## Searching crystals of three elements for a wanted formation energy

Suppose we need a formation energy of -2.12 eV/atom, within 0.08 eV/atom, and have 10 crystals of three elements to choose from. Using SevenNet-l3i5 in SevenNet 0.13.0, we calculate the formation energy of one candidate after another.

We start from the mean nearest-neighbour distance values of the candidates, which come from earlier calculations:

| candidate | structure | mean nearest-neighbour distance (Å) |
|---|---|---|
| LaNO4 | I4_1/amd | 1.57 |
| ZnPbSe2 | R-3m | 2.82 |
| CdCoSb4 | P2_1/c | 2.60 |
| Ge2SnS3 | I4/mmm | 2.60 |
| RuSi3O8 | Immm | 1.81 |
| MnFeNi | I4mm | 2.39 |
| Cr5Te3S5 | Cm | 2.45 |
| Ti3NbSi4 | Pmmm | 2.61 |
| TiCoSi | half-Heusler | 2.40 |
| Sc2ZnO4 | spinel | 2.07 |

Among crystals of three elements, a larger mean nearest-neighbour distance mostly goes with a higher formation energy, according to earlier results. This helps us choose.

We start with CdCoSb4. Its formation energy comes out as -0.07 eV/atom. The result is above the target, so we move to a smaller mean nearest-neighbour distance. The crystal RuSi3O8, at 1.81 Å, gives -2.09 eV/atom. So this is the crystal we wanted, found after two runs.